Worked example: searching crystals of space group P4mm that contain oxygen for a target effective electron mass

Our goal is a crystal with an effective electron mass of 0.437 mₑ, allowing 0.020 mₑ either way. There are 15 crystals of space group P4mm that contain oxygen to choose from, and each calculation, done with PBEsol in VASP 6.6.1, covers one of them.

From earlier calculations we already know the band gap of every candidate:

| candidate | band gap (eV) |
|---|---|
| CaHfO3 | 3.63 |
| TaNb2SbO10 | 1.05 |
| ZrHfPb2O6 | 2.15 |
| CaTiPb2O6 | 0.58 |
| Ba2Sr2ZrHf3O12 | 3.45 |
| MgZrO3 | 2.24 |
| CaSn3Pb2O9 | 1.26 |
| Th2PIO2 | 0.34 |
| Sr2ZrHfO6 | 3.43 |
| HfSnO3 | 1.32 |
| BaTiPb2O6 | 0.30 |
| CaHf2PbO6 | 2.96 |
| Ba2HfTiO6 | 2.42 |
| Zr2SnPb3O9 | 2.26 |
| Ca2ZrTiO6 | 2.95 |

Earlier results for crystals of space group P4mm that contain oxygen show that those with a larger band gap mostly have a larger effective electron mass. We use this to guide the choice.

We start with CaHf2PbO6, which gives 0.493 mₑ.

Since the result exceeds the target, the next candidate has a smaller band gap. This is Ba2HfTiO6 (2.42 eV), which gives 0.628 mₑ.

The result for Ba2HfTiO6 moved away from the target, against the rule of thumb. So the band gap is not all that counts here. Since the result exceeds the target, the next candidate has a smaller band gap. This is TaNb2SbO10 (1.05 eV), which gives 0.382 mₑ.

A straight line through the last two results puts the target at a band gap of about 1.36 eV. Of the remaining candidates, HfSnO3 comes nearest (1.32 eV), and it gives 0.323 mₑ.

Contrary to what we expected, HfSnO3 is further from the target. Clearly, more than the band gap matters. Being below the target, the result points to a larger band gap. For MgZrO3 (band gap 2.24 eV), the calculation gave 0.434 mₑ.

That matches the target of 0.437 mₑ, so the search ends with this crystal.